We have 11 crystals of space group R3m and want one with a shear modulus of 9.9 GPa, within 0.8 GPa. The shear modulus is calculated for one candidate at a time, with PET-OMat-S using UPET 0.3.1. Each candidate's mean nearest-neighbour distance has been calculated before, and the values are summarised below.

\begin{tabular}{lr}
\hline
candidate & mean nearest-neighbour distance (Å) \\
\hline
Zn5SeS4 & 2.37 \\
NaTiBrN & 2.40 \\
AlGa3InAs5 & 2.50 \\
Al3In2Sb4P & 2.64 \\
CdPb4Te4Se & 3.16 \\
In5As2P3 & 2.60 \\
MgCd4Se5 & 2.66 \\
Sc2Ga2InN5 & 2.21 \\
Cd3Hg2Se3S2 & 2.63 \\
Ni2PdRu2Si10 & 2.39 \\
AlInSbN & 2.17 \\
\hline
\end{tabular}

Since earlier results for crystals of space group R3m show that a larger mean nearest-neighbour distance mostly goes with a lower shear modulus, we can use the mean nearest-neighbour distance to guide the choice.

The search starts with MgCd4Se5, which gives 15.4 GPa. This is above the target. A larger mean nearest-neighbour distance should help. CdPb4Te4Se has a mean nearest-neighbour distance of 3.16 Å, and its result is 9.6 GPa. That is close enough to 9.9 GPa, and the search ends with this crystal.